The effective hole mass is calculated with PW91 in FLEUR MaX-R8.1 for one candidate at a time, until one of 12 crystals of three elements gives 2.63 mₑ within 0.09 mₑ. The calculations were based on structures previously relaxed with PBE.

For each candidate, the minimum direct gap from previous calculations is shown in the table below.

```
candidate         structure  minimum direct gap (eV)
GaBP2                   R3m                      0.8
CeAg2As2              P-3m1                      0.5
Y3C2I                 P-3m1                      0.4
Sc5Ga2N7               R-3m                      1.4
HfTiO4              P-42_1m                      2.4
Sc3C2I                P-3m1                      0.7
LuNbO4                P-4m2                      2.0
TiSiC2                  R3m                      1.4
CsPbI3     cubic perovskite                      1.5
Ag2SiF6               Fm-3m                      2.7
Sc5Al2N7               R-3m                      1.3
ScNbO4                P-4m2                      2.1
```

The choice is guided by a trend seen in earlier results for crystals of three elements: the minimum direct gap and the effective hole mass mostly rise together.

An effective hole mass of 0.28 mₑ is obtained for GaBP2, the first candidate. This is too low, so a crystal with a larger minimum direct gap is taken next: ScNbO4, with 2.1 eV. It gives 1.42 mₑ. The result is too low. Ag2SiF6, whose minimum direct gap is larger at 2.7 eV, follows and gives 4.45 mₑ. A straight line through the last two results puts the target at a minimum direct gap of about 2.3 eV. HfTiO4 comes nearest among those left (2.4 eV) and gives 2.62 mₑ. With four runs made in total, this crystal is identified as the one sought.